We screened 12 crystals of four elements for a minimum direct gap of 1.529 eV, within 0.100 eV, by calculating one candidate at a time with LDA in GPAW 26.7.0. Prior to these calculations, the structures were relaxed with PBEsol. For all candidates, the mean atomic mass was available beforehand and is listed below.

| candidate | structure | mean atomic mass (u) |
|---|---|---|
| Zn4Te2SeS | Cm | 78.47 |
| AlCd2AuTe4 | I-42m | 119.90 |
| AlGa4InN6 | Cm | 42.06 |
| YAl2InO6 | P-3m1 | 35.37 |
| Ge3Sn2Te4Se | Cm | 104.47 |
| BaSrTi2O6 | Imm2 | 41.67 |
| Ga4InBN6 | Cm | 40.71 |
| Ba2LaSbO6 | C2/m | 63.13 |
| BaCuSF | P4/nmm | 62.98 |
| YSc3Ga2N6 | Cm | 37.27 |
| ScGaBi2O6 | R3 | 62.86 |
| CsLuSn2O6 | I-42m | 64.13 |

For crystals of four elements, earlier results indicated that the minimum direct gap was mostly smaller when the mean atomic mass was higher. The choice of candidates followed this trend.

The first candidate was Zn4Te2SeS, with a calculated minimum direct gap of 0.287 eV.

To raise the result, we selected AlGa4InN6, whose mean atomic mass of 42.06 u was lower, and obtained 1.661 eV.

The result exceeded the target, so a candidate with a higher mean atomic mass was calculated next. For ScGaBi2O6, with 62.86 u, the result was 3.091 eV.

With ScGaBi2O6, the result moved in the wrong direction, which indicated that the mean atomic mass was not all that counted. Further candidates were calculated. Since the value exceeded the target, the next candidate was chosen with a higher mean atomic mass. The calculation for CsLuSn2O6 (64.13 u) yielded 0.830 eV.

This result was too low, so a crystal with a lower mean atomic mass was taken next: BaCuSF, with 62.98 u, gave 1.473 eV.

This value fell within the tolerance, so the crystal was accepted and the search was concluded.